Calculations with SevenNet-0, run in SevenNet 0.13.0, are made one candidate at a time to find which of 16 crystals of space group P2_1 reaches a density of 2.05 g/cm³, within 0.20 g/cm³.

The candidates and their known values of the mean atomic mass are given below.

```
candidate,mean atomic mass (u)
MnGaFeAs,64
CoNiSi2,43
ZrTiO4,34
Fe2SiGe,53
InNiCuSb,90
YTaO4,56
GeSnO4,43
Cs2GaBSe6,82
SiO2,20
Re2SiGe,118
Al2CuPt,78
WMoO6,47
PdRuGe2,88
Mn2SiGe,53
Ni2SiGe,55
ScTaO4,48
```

For crystals of space group P2_1, earlier results suggest that the mean atomic mass and the density tend to rise together. Candidates with a higher mean atomic mass are therefore expected to have a higher density.

The search begins with ZrTiO4. Its density is 5.07 g/cm³. The result lies above the target. The next candidate therefore has a lower mean atomic mass: SiO2, at 20 u, which gives 2.11 g/cm³. That matches the target of 2.05 g/cm³, so this is the crystal that was sought.